## Adjusting biaxial strain in the (001) plane to reach a specified band gap in LaCN2Cl (P2_1/m)

The aim is to find the biaxial strain in the (001) plane at which LaCN2Cl (P2_1/m) has a band gap of 4.919 eV, within 0.020 eV. Each run is an HSE06@PBE calculation in GPAW. The crystal structures had been relaxed beforehand with PBEsol. Only the settings -3.6, -2.4, -1.2 and 0 % are available for runs.

The first run, at 0 %, gives 5.333 eV. Too high at the extreme setting, so the next run moves inward. At -2.4 % the result is 5.059 eV. The last two results, joined by a straight line, reach the target at about -3.6 %. At -3.6 %, the nearest available setting, the result is 4.933 eV. That meets the target of 4.919 eV. Search complete.

All runs from the text above, in order of execution, are collected in the table below.

| strain (%) | band gap (eV) |
|---|---|
| 0 | 5.333 |
| -2.4 | 5.059 |
| -3.6 | 4.933 |